### Screening crystals that contain magnesium for a target Young's modulus

The candidates are 10 crystals that contain magnesium. The goal is a Young's modulus of 56 GPa, within 4 GPa. Each candidate is calculated separately with SevenNet-0 in SevenNet.

For each candidate, the volume per atom is already known from earlier calculations. The table shows these values.

| candidate | structure | volume per atom (Å³) |
|---|---|---|
| MgHfTiO5 | Amm2 | 12.62 |
| MgZn3Cd2O6 | C2 | 13.82 |
| Rb3NaMg4F12 | Im-3m | 13.65 |
| Mg2Zn3O5 | I-4m2 | 12.37 |
| MgZn5Se3S3 | P3m1 | 22.39 |
| MgPt4Sn | F-43m | 17.97 |
| MgZn2CdO4 | Cm | 13.44 |
| MgGeN2 | R-3m | 9.87 |
| MgSiAs2 | I-42d | 24.13 |
| MgWO4 | Cmcm | 14.01 |

In earlier results for crystals that contain magnesium, the volume per atom and the Young's modulus mostly move in opposite directions. Candidates with a larger volume per atom are therefore expected to have a lower Young's modulus. This guides the choice. The first candidate is Mg2Zn3O5. Its Young's modulus comes out as 110 GPa. The result lies above the target. The search moves to a larger volume per atom. The next candidate is MgPt4Sn, with 17.97 Å³. It yields 53 GPa. The target of 56 GPa is met by this crystal. The search stops after two runs.